Among 12 crystals of two elements, one with a density of 7.6 g/cm³, within 0.3 g/cm³, is sought. The density is obtained with LDA in VASP 6.6.1, one candidate per run. The candidates and their known mean atomic mass are as follows.

| candidate | mean atomic mass (u) |
|---|---|
| SnSe2 (rutile) | 92 |
| TiSe2 (CdI2 type) | 69 |
| CsH (zinc blende) | 67 |
| CrB2 (P6/mmm) | 25 |
| B6As (R-3m) | 20 |
| Ag2O (Pn-3m) | 77 |
| Al3Pt2 (P-3m1) | 94 |
| HfH3 (Cu3Au type) | 45 |
| HfMo2 (cubic Laves) | 123 |
| RbBr (NiAs type) | 83 |
| PdBi (NiAs type) | 158 |
| TiSi2 (Cmcm) | 35 |

Among crystals of two elements, a higher mean atomic mass has mostly gone with a higher density in earlier results. The choice of candidates follows this trend.

For the first candidate, TiSi2, the density comes out as 4.2 g/cm³. The result is too low, so the next candidate has a higher mean atomic mass: Ag2O, at 77 u. It gives 7.7 g/cm³. The result matches the target of 7.6 g/cm³ within the tolerance, so this crystal is the one sought.